## The maximum atomic spin moment across films that contain rhodium and a match to the target

To find which of 8 films that contain rhodium has a maximum atomic spin moment within 0.05 μB of 3.16 μB, I calculated the candidates in turn with PBE, using GPAW 26.7.0. The structures themselves come from an earlier relaxation with PBEsol. From earlier calculations, the density of states near the Fermi level of each candidate is already known:

```
candidate       crystal structure                     film  DOS within 0.2 eV of the Fermi level (states/eV per atom)
CoRh(11-20)                  R-3m                    6.5 Å                                                      1.455
FeRh(110)                       –   8 Å, Fe at the surface                                                      0.835
MnRh2Re(110)                    –   8 Å, Re at the surface                                                      1.212
Co2Rh(001)                      –  12 Å, Co at the surface                                                      1.448
Co4Pt2Rh3(001)                  –  12 Å, Pt at the surface                                                      1.442
Co2PtRh(001)                    –   9 Å, Rh at the surface                                                      1.170
MnRh(110)                       –   8 Å, Mn at the surface                                                      1.022
TiFeRh2(110)                    –   8 Å, Ti at the surface                                                      1.014
```

From what we already know about films that contain rhodium, a smaller maximum atomic spin moment usually comes with a higher density of states near the Fermi level. That guided the next pick.

I started with Co2Rh(001), whose maximum atomic spin moment came out at 1.80 μB. Too low. Next I took TiFeRh2(110), whose density of states near the Fermi level is lower (1.014 states/eV per atom), and got 2.93 μB. That was too low. I tried FeRh(110) next, with a density of states near the Fermi level of 0.835 states/eV per atom, which is lower, and found 3.14 μB. That makes this the crystal I was after, matching 3.16 μB closely enough.